# Choosing the biaxial strain in the (110) plane that gives La2Ti2O7 (Fd-3m) a wanted band gap

We look for the biaxial strain in the (110) plane at which La2Ti2O7 (Fd-3m) has a band gap of 2.72 eV. A deviation of up to 0.01 eV is accepted. The calculations use LDA in CP2K. The geometries come from an earlier relaxation with r2SCAN, a separate method. We can run calculations at the following settings only: 0, +1, +2 and +3 %.

A first calculation at +2 % yields 2.66 eV. The value so far is too low. The direction of change is not yet known. A run at 0 % is made to find it. It gives 2.79 eV. The last two runs define a straight line. That line meets the target at about +1.1 %. The next run is at the nearest available setting, +1 %, and gives 2.72 eV. The result lies within the tolerance. The search took three runs in total.